For W3MoSe4S4 (Pm), the question is which share of Se replaced by Te gives a mean nearest-neighbour distance of 2.45 Å, to within 0.01 Å. It is answered with MACE-MPA-0+D3(BJ) calculations in MACE 0.3.16. Calculations are restricted to 0, 25, 50 and 75 %, with no values in between.

The search starts at 75 %, which gives 2.50 Å. Too high at the first, end-of-range setting. That leaves settings on one side only. The next, 50 %, gives 2.48 Å. That moved towards the target but fell short. Going further, to 25 %, gives 2.47 Å. Not yet far enough, so the search continues to 0 %, which gives 2.45 Å. That meets the target of 2.45 Å within the tolerance, and the search stops after four runs.